### Adjusting the strain along [0001] under uniaxial stress to set the mean nearest-neighbour distance of Zn4CdS5 (R3m)

We sought the strain along [0001] under uniaxial stress at which Zn4CdS5 (R3m) had a mean nearest-neighbour distance of 2.3655 Å, within 0.0010 Å, and answered the question with PET-OMat-S in UPET. No settings other than -1, 0, +1 and +2 % could be used for the runs.

A first run was made at 0 %. It gave 2.3732 Å. The value obtained so far was too high. Since stretching a crystal usually moves its atoms apart, the next run used −1 %, which gave 2.3648 Å. This lay within the tolerance of the target, and the search ended there after two runs.